For BAs (zinc blende), the biaxial strain in the (001) plane is sought at which the in-plane stress equals -9.96 GPa to within 0.90 GPa. The runs use PBEsol in GPAW. Calculations can be done at -3, -1.5, +1.5 and +3 % and at no other setting.

At +1.5 %, the first run gives 4.44 GPa.

It is known that more stretching needs more tensile stress. With the current value too high, the search continues at -1.5 %, which yields -4.97 GPa.

A straight line through the last two runs reaches the target at about -3.1 %. The nearest setting available is -3 %, which gives -10.53 GPa.

The result lies close enough to -9.96 GPa, so the search stops after three runs.

For reference, the runs are listed below in the sequence in which they were performed.

| strain (%) | in-plane stress (GPa) |
|---|---|
| 1.5 | 4.44 |
| -1.5 | -4.97 |
| -3 | -10.53 |